## Zr3Hf2N5 (R-3m): setting the volume per atom by adjusting the strain along [1-100] under uniaxial stress

To find the strain along [1-100] under uniaxial stress at which Zr3Hf2N5 (R-3m) has a volume per atom of 11.515 Å³ (within 0.010 Å³), I did a series of PET-OMAD-S runs with UPET. I should mention that I'm limited to -2.4, -1.2, 0, +1.2 and +2.4 %, and runs at any other setting aren't possible.

At -1.2 %, the starting point, the result was 11.565 Å³. So far the value had come out too high. As stretching a crystal usually gives it more volume, the sensible next step was -2.4 %, and that run gave 11.511 Å³. That falls within the tolerance, so no further runs were needed. Exactly 11.515 Å³ would, by interpolation between the runs, correspond to about -2.31 %.